The exercise asked which of 12 crystals of two elements had a maximum zone-centre phonon frequency without LO shift of 481.8 cm⁻¹, within 30.0 cm⁻¹. The maximum zone-centre phonon frequency without LO shift was calculated with AM05 in VASP 6.6.1, one candidate at a time.

The mean nearest-neighbour distance of each candidate was already known from earlier calculations and is listed below.

```
candidate           mean nearest-neighbour distance (Å)
HgTe (zinc blende)                                2.834
MgS (NiAs type)                                   2.599
Si7Sn (P-43m)                                     2.397
Li3N (P6/mmm)                                     2.015
Si5Ge3 (Cmm2)                                     2.380
ScAg (CsCl type)                                  2.934
PbS (rock salt)                                   2.961
NaBr (rock salt)                                  3.000
SiO2 (Pa-3)                                       1.819
SnS (rock salt)                                   2.873
B6P (R-3m)                                        1.763
GeSn (zinc blende)                                2.659
```

For crystals of two elements, earlier results indicated that a larger mean nearest-neighbour distance mostly went with a lower maximum zone-centre phonon frequency without LO shift. We used this to choose among the candidates.

The first candidate was GeSn, whose maximum zone-centre phonon frequency without LO shift came out as 227.9 cm⁻¹.

The value lay below the target, so the search moved to a smaller mean nearest-neighbour distance. For Si5Ge3, with 2.380 Å, the calculation gave 481.4 cm⁻¹.

With the value inside the tolerance around the target of 481.8 cm⁻¹, this crystal was the answer, found after two runs.